At what biaxial strain in the (111) plane does the volume per atom of PrO2 (fluorite) reach 12.60 Å³, within 0.02 Å³? Calculations with PBEsol in VASP 6.6.1 answer this. Calculations can be done for -2, -1, 0, +1 and +2 % and for no other setting.

We start at 0 % and get 12.81 Å³.

The value so far is too high. Since stretching a crystal usually gives it more volume, the next setting is -1 %. It gives 12.70 Å³.

Assuming a straight line through the last two runs, the target falls at about -1.9 %. The nearest setting, -2 %, gives 12.59 Å³.

The target is 12.60 Å³, and this result lies within the tolerance. We stop here.

Here are all the runs, in the order they were done.

\begin{tabular}{lr}
\hline
strain (\%) & volume per atom (Å³) \\
\hline
0 & 12.81 \\
-1 & 12.70 \\
-2 & 12.59 \\
\hline
\end{tabular}